Finding the biaxial strain in its plane that gives PbSe (single layer) its target mean nearest-neighbour distance

We look for the biaxial strain in its plane that gives PbSe (single layer) a mean nearest-neighbour distance of 2.7889 Å, to within 0.0020 Å, using PBEsol in Quantum ESPRESSO. The only settings we can calculate are -1.2, 0, +1.2 and +2.4 %.

The run at 0 % gives 2.7998 Å.

That is too high, and one run does not show which way to go. A second run at -1.2 % gives 2.8115 Å.

Drawing a straight line through the last two points puts the target near +1.1 %. At +1.2 %, the nearest option, we obtain 2.7887 Å.

The value is close enough to 2.7889 Å, so the search closes after three runs.